### Identifying a crystal with a set density among crystals that contain lithium

We seek, among 13 crystals that contain lithium, a crystal whose density equals 5.0 g/cm³ to within 0.1 g/cm³. Each candidate is computed in turn with PBEsol in SIESTA 5.4.2.

For every candidate, mean atomic mass is known in advance:

| candidate | mean atomic mass (u) |
|---|---|
| LiYS2 (I-42d) | 40 |
| Li2CdSn (P-6m2) | 61 |
| Li2InSn (Heusler) | 62 |
| Li8AlGaIn4As2 (C2/m) | 48 |
| LiSbS3 (R3c) | 45 |
| LiHF2 (R-3m) | 11 |
| LiAsO3 (R-3) | 26 |
| LiIn (Fd-3m) | 61 |
| Cs2LiYCl6 (Fm-3m) | 57 |
| Li3Ag (Cu3Au type) | 32 |
| Li2MgPb (P6_3/mmc) | 61 |
| Li4NiHg2Sn (R3m) | 76 |
| LiNbO3 (C2/m) | 30 |

For crystals that contain lithium, earlier results show that a higher mean atomic mass mostly goes with a higher density. This trend guides the choice of the next candidate.

The first candidate, LiNbO3, gives a density of 4.1 g/cm³. Next is LiYS2, whose mean atomic mass of 40 u is higher. Its result is 2.7 g/cm³. This departure for LiYS2 shows that mean atomic mass does not fully determine the outcome. We continue with the remaining candidates. A higher mean atomic mass is needed, and Li4NiHg2Sn (76 u) is calculated next, returning 7.9 g/cm³. Following a straight line through the last two results points to a mean atomic mass of roughly 56 u. The nearest candidate, Cs2LiYCl6 with 57 u, gives 3.4 g/cm³. From a straight line through the two latest points, the target lies near a mean atomic mass of 64 u. We calculate Li2InSn, at 62 u, and obtain 5.4 g/cm³. Next is Li2CdSn, whose mean atomic mass of 61 u is lower. Its result is 5.0 g/cm³. This crystal is the one sought, and the search ends after six runs.